## Determination of the thickness of a film with (110) faces at which PbSe (rock salt) attains a specified minimum direct gap

The thickness of a film with (110) faces at which the minimum direct gap of PbSe (rock salt) reaches 1.4 eV, within 0.1 eV, is sought. It is determined by calculations with r2SCAN in the unnamed plane-wave code. The calculations were performed on structures previously relaxed at the PBEsol level. Calculations are available only at the settings 4.4, 8.7, 13.1 and 17.5 Å.

A first calculation is made at 17.5 Å, with the result 0.9 eV. The first run was made at an extreme of the available settings, and the value obtained was too low. Only the settings on one side therefore remain, and 8.7 Å is taken next. It gives 1.4 eV. The tolerance is met, and no further runs are needed. In all, two runs were made.